**The biaxial strain in the (010) plane that gives TiTaSi3Ge (C222) a chosen volume per atom**

This entry records a search for the biaxial strain in the (010) plane at which TiTaSi3Ge (C222) attains a volume per atom of 13.458 Å³ to within 0.050 Å³, using PBEsol in Quantum ESPRESSO. For this question the available runs cover -4.5, -3, -1.5 and 0 % only.

Starting at 0 %, the calculation gives 14.437 Å³. Given that stretching a crystal usually gives it more volume, a result that is too high calls for a move toward −3 %. The run there gives 13.739 Å³. By a linear estimate from the last two runs, the target should lie near −4.2 %. Using the closest available setting, −4.5 %, gives 13.437 Å³. This result lies within the tolerance, and the search ends.